# A search among crystals of three elements for a given Young's modulus

Which of 15 crystals of three elements has a Young's modulus of 47.87 GPa, to within 6.00 GPa? To answer this, candidates are calculated one after another with MACE-MPA-0+D3(BJ), using MACE 0.3.16.

For each candidate, the formation energy has been determined in earlier calculations. These values are as follows.

| candidate | formation energy (eV/atom) |
|---|---|
| W4MoS10 (Cm) | -0.9655 |
| RbNaS3 (Cmc2_1) | -0.8650 |
| Mg2SO4 (P2/c) | -1.7722 |
| CuInS2 (R-3m) | -0.4226 |
| Ga3InS4 (Cm) | -0.6801 |
| Mg3Zn2Se5 (I4/mmm) | -0.9805 |
| CuSO3 (P2_1/m) | -0.7425 |
| Y4S5O (Cm) | -2.4248 |
| ZrHfO4 (P-4m2) | -3.6603 |
| W2TeS3 (Imm2) | -0.6834 |
| Al2TeSe (P3m1) | -0.4533 |
| AlInO3 (R-3) | -2.4811 |
| GaInSe2 (P-3m1) | -0.5327 |
| TaFeSb (half-Heusler) | -0.2384 |
| In3SbAs2 (Pm) | -0.1203 |

The choice among the candidates draws on earlier results for crystals of three elements, in which those with a higher formation energy mostly have a lower Young's modulus.

The search started from TaFeSb, for which the calculated Young's modulus is 193.65 GPa. Since the value exceeds the target, the next candidate was chosen with a higher formation energy. This is In3SbAs2, at -0.1203 eV/atom, and the result was 47.48 GPa. This identifies the crystal sought, and no further candidates need to be examined.